To find which of 10 crystals that contain mercury had a band gap of 2.236 eV (tolerance 0.090 eV), I calculated the band gap candidate by candidate using VASP 6.6.1 with rSCAN.

Earlier calculations had given the formation energy for every candidate, listed below.

\begin{tabular}{lrr}
\hline
candidate & structure & formation energy (eV/atom) \\
\hline
Hg5TeSeS3 & Imm2 & -0.1984 \\
Cd2HgF6 & P-3m1 & -2.2197 \\
HgPdPb4 & I422 & -0.0818 \\
HgSiPN & P3m1 & 0.0713 \\
NiHgPb4 & I422 & 0.1279 \\
Hg3SeS2 & P3m1 & -0.2162 \\
HgPbS2 & R-3m & -0.3509 \\
HgPbTe2 & R-3m & -0.2364 \\
Cd4HgSe5 & I-4m2 & -0.6441 \\
Mg3HgS4 & P-4m2 & -1.2926 \\
\hline
\end{tabular}

In earlier results for crystals that contain mercury, the band gap was mostly smaller when the formation energy was higher, which I used to pick the next candidate.

The first candidate was Cd4HgSe5, and its band gap came out as 0.595 eV. Since the value was too low, I went for Cd2HgF6, with a lower formation energy of -2.2197 eV/atom. It came out at 2.516 eV. Too high, so I moved to a higher formation energy and tried Mg3HgS4, whose formation energy is -1.2926 eV/atom. The result was 2.255 eV. That was within the tolerance of the target, so this crystal was the one I was looking for.